The task is to find the share of Ca replaced by Pb at which CaF2 (fluorite) has a lattice parameter a of 5.7744 Å, to within 0.0200 Å. The calculations use PBEsol in VASP 6.6.1. The calculations can be set up for the following settings and no others: 0, 25, 50, 75 and 100 %.

We start at 25 % and obtain 5.5523 Å. Since the value is too low and the direction is unknown, we try 0 %. This gives 5.4265 Å. The last two runs define a line that meets the target near 69 %. Running at 75 %, the nearest setting, gives 5.7799 Å. This meets the target of 5.7744 Å within the tolerance, and the search stops.